Calculations with optB88-vdW in VASP were used to find the pressure at which K4CdAs2 (R-3m) attains a minimum direct gap of 1.024 eV, within 0.020 eV. Prior to these calculations, the structures were relaxed with r2SCAN. Results can be obtained at 0, 2, 4 and 6 GPa, and at no other settings.

The calculation at 0 GPa, the first of the series, gave 0.673 eV.

Since the first run, at the outermost setting, gave too low a value, only one direction was left open. Accordingly, 4 GPa was examined next, and 1.030 eV was obtained. This lies within the tolerance, and the search was ended after two runs.